Which of 14 films that contain tin has a surface energy of 1.500 J/m², within 0.050 J/m²? Candidates were calculated one at a time with MACE-MPA-0 in MACE.

Each candidate's mean nearest-neighbour distance, known from previous calculations, is shown in the table below.

```
candidate,crystal structure,film,mean nearest-neighbour distance (Å)
Cs2SnI6(111),Fm-3m,13.9 Å,3.199
MgSn(100),Pmmn,5.3 Å,2.977
CuPtSn2(010),Pnnm,10.7 Å,2.662
Sn4PbSe5(100),I4/mmm,4.2 Å,2.798
PbSnS2(10-10),R-3m,6.0 Å,2.667
Si2Sn(110),I4/mmm,9.4 Å,2.634
GeSnN2(010),Ima2,7.8 Å,1.933
Mg3Sn(0001),P6_3/mmc,12.9 Å,3.143
Ti2NiSn(100),Ama2,6.8 Å,2.600
Sr2HfSnO6(100),I4/m,5.8 Å,2.101
GeSnO4(100),Pmn2_1,9.2 Å,1.909
Sn3TeSeS(11-20),P3m1,4.2 Å,2.745
Ni3Sn4(001),C2/m,10.2 Å,2.581
CaZrCu2Sn2(11-20),R3m,6.7 Å,2.698
```

Among films that contain tin, earlier results had shown that the surface energy was mostly lower where the mean nearest-neighbour distance was larger. The candidates were picked with this in mind. First, PbSnS2(10-10) was calculated: 0.268 J/m². Too low, so the search moved to a smaller mean nearest-neighbour distance, choosing GeSnO4(100) at 1.909 Å. It gave 1.477 J/m². The crystal sought had been found, after two runs.